## The density across crystals that contain tin and how to locate a target value

We have 13 crystals that contain tin and want one with a density of 2.9 g/cm³, give or take 0.4 g/cm³. The density is calculated with WC, using SIESTA, for one crystal at a time. Here are the candidates together with their known mean atomic mass.

\begin{tabular}{lrr}
\hline
candidate & structure & mean atomic mass (u) \\
\hline
CsSnBr3 & cubic perovskite & 98.27 \\
Si7Sn & P3m1 & 39.41 \\
K2SnCl6 & Fm-3m & 45.51 \\
Cu2AuSn & Heusler & 110.69 \\
Ti2SnC & P6\_3/mmc & 56.61 \\
TiSn & P6\_3mc & 83.29 \\
Ge4SnTe4S & R3m & 95.17 \\
NaSnBi2 & P4/mmm & 139.91 \\
CuAgAuSn & F-43m & 121.77 \\
SiSn & Pmma & 73.40 \\
Sn3Te2Se & I4/mmm & 115.05 \\
ZnAu2SnO4 & P-3m1 & 80.25 \\
Ge3SnSe4 & C2/m & 81.56 \\
\hline
\end{tabular}

Earlier results for crystals that contain tin suggest a trend: a higher mean atomic mass usually comes with a higher density. The choice of candidates follows this trend.

We begin with Sn3Te2Se, which gives 6.3 g/cm³.

To bring the result down, we pick a crystal with a lower mean atomic mass, namely ZnAu2SnO4 at 80.25 u. The calculation gives 9.5 g/cm³.

Here the rule of thumb fails: ZnAu2SnO4 takes us further from the target. The mean atomic mass alone does not decide the result, but we continue. Since we are above the target, we move to a lower mean atomic mass. The candidate is Si7Sn (39.41 u), and it gives 3.0 g/cm³.

This result agrees with 2.9 g/cm³ within the tolerance, and the search ends with this crystal after three runs.